This example asks at which biaxial strain in the (10-10) plane the mean nearest-neighbour distance of Ti (hcp) equals 2.8964 Å, to within 0.0040 Å. We answer it by calculations in LAMMPS 22 Jul 2025 with EAM. Calculations are available only at the following settings: -2.4, -1.2, 0, +1.2 and +2.4 %.

A first run at −2.4 % yields 2.8448 Å. The value so far is too low. Since stretching a crystal usually moves its atoms apart, the next setting should lie on the side this indicates, so we try −1.2 %. It gives 2.8698 Å.

Taking the last two runs and joining them with a straight line, we expect the target at roughly +0.1 %. The closest available setting, 0 %, gives 2.8955 Å. This is within the tolerance of the target, so the search ends here.